## Screening crystals that contain tin for a target band gap

Target: a band gap of 0.489 eV, within 0.050 eV, among 9 crystals that contain tin. Candidates are calculated sequentially with LDA in Quantum ESPRESSO 7.5. The geometries used here were obtained from an earlier relaxation with rVV10.

For all candidates, the mean atomic mass is available in advance:

| candidate | structure | mean atomic mass (u) |
|---|---|---|
| ScGeSnSbSe5 | P3m1 | 83.7 |
| GeSnO2 | P4mm | 55.8 |
| Sn4NClF4 | Cm | 60.0 |
| CaSnO2 | P4mm | 47.7 |
| SnPbSeS | Pm | 109.2 |
| SnS2 | R-3m | 60.9 |
| SnPbO2 | P4mm | 89.5 |
| WSnSe2S2 | P3m1 | 87.4 |
| Sn2SeS | Pmn2_1 | 87.1 |

In earlier results for crystals that contain tin, crystals whose mean atomic mass is higher mostly have a band gap that is smaller. This trend steers the search.

The first candidate is CaSnO2, with a calculated band gap of 1.375 eV.

As the value exceeds the target, a crystal with a higher mean atomic mass is chosen next. This is ScGeSnSbSe5, at 83.7 u, and the result is 0.489 eV.

This crystal meets the target of 0.489 eV, which concludes the search after two runs.